For ZnSe2C2 (Pc), we look for the biaxial strain in the (010) plane that brings the strain normal to the plane to 1.389 %, within 0.100 %. The runs are done with PET-MAD-S 1.6 in UPET. Runs can only be done at -2.4, -1.2, +1.2 and +2.4 %. Nothing in between is available.

Starting at +1.2 %, the calculation returns -0.729 %. We know that a crystal that is stretched in a plane usually gets thinner across it. With the value so far too low, the next setting to try is -2.4 %. It gives 1.418 %. The target of 1.389 % is met within the tolerance, and the search finishes after two runs.